We want to find the biaxial strain in the (001) plane at which Ti7NiSi8 (Pm) has a strain normal to the plane of −1.2 %, give or take 0.2 %. To get there we run r2SCAN calculations in VASP. The settings we can run are -2.4, -1.2, +1.2 and +2.4 %, and those are the only ones available to us.

First we try +2.4 %. The result is −2.2 %.

The result is too low. It helps to recall that a crystal that is stretched in a plane usually gets thinner across it. Following that, we try +1.2 %, which gives −1.1 %.

Close enough, so no further runs are needed.